### Which of the crystals of space group Fddd has the wanted net spin moment per atom

We searched 12 crystals of space group Fddd for one with a net spin moment per atom of 1.023 μB, within 0.060 μB, computing the net spin moment per atom of each candidate in turn with PBE+U in VASP. Earlier calculations provide the volume per atom for the candidates, as summarised in the table.

```
candidate,volume per atom (Å³)
Cs3Mn2O4,20.74
BaGdAuSi3,23.17
Ti2MnAgF10,15.34
EuCu2P4,18.31
Ni2HgP2O8,12.37
K3Ca2VO6,14.53
SrMn2P2O10,11.87
GdPd2C2,14.58
Cr2W2O9,13.74
CdCo2As2O8,13.40
Eu4MgSi2N6,15.48
EuIr2C2,14.74
```

Among crystals of space group Fddd, a larger volume per atom has mostly gone with a larger net spin moment per atom in earlier results, and this guides which candidate to try.

The search began with K3Ca2VO6, with a result of 0.000 μB. The value is below the target, and the next candidate therefore has a larger volume per atom. For EuCu2P4, with 18.31 Å³, the result is 1.001 μB. With this the target of 1.023 μB is met within the tolerance, and this crystal is the answer.